The task is to find which of 16 crystals that contain tin comes to a maximum zone-centre phonon frequency without LO shift of 328 cm⁻¹, allowing 30 cm⁻¹. The candidates are calculated with PBEsol in VASP, one at a time.

Earlier calculations give the volume per atom for every candidate, as shown in the following table.

```
candidate	volume per atom (Å³)
SnSb (P6/mmm)	27.450
YTiSn (P4/nmm)	23.258
TiGe2SnO6 (P4mm)	12.849
ZrGe2SnO6 (R3m)	13.970
HgSn2 (fluorite)	28.142
Cu2ZnSnS4 (I-42m)	19.434
V2SnC (P6_3/mmc)	13.162
HfSnO4 (I4_1/a)	11.183
Cd2AuSn (F-43m)	21.383
SiGeSn2O8 (P2/m)	10.373
Y3Mg2Sn (P-3m1)	25.752
CdSnF6 (R-3)	15.340
Co2NiSn (Heusler)	12.482
CuAuSn2 (Pmma)	20.474
Ca2TiSnO6 (I4/m)	11.822
HfAgSn (half-Heusler)	23.845
```

Earlier results for crystals that contain tin show that those with a larger volume per atom mostly have a lower value of the maximum zone-centre phonon frequency without LO shift. This was used to guide the choice of candidates. The first calculation is for HgSn2 and gives 93 cm⁻¹. This is too low, so the next candidate has a smaller volume per atom: YTiSn, with 23.258 Å³. It gives 228 cm⁻¹. The last two results give a straight line. The target lies at a volume per atom of about 19.640 Å³. Of the candidates left, Cu2ZnSnS4 is closest (19.434 Å³). It gives 343 cm⁻¹. This result is close enough to the target of 328 cm⁻¹, so the search ends with this crystal after three runs.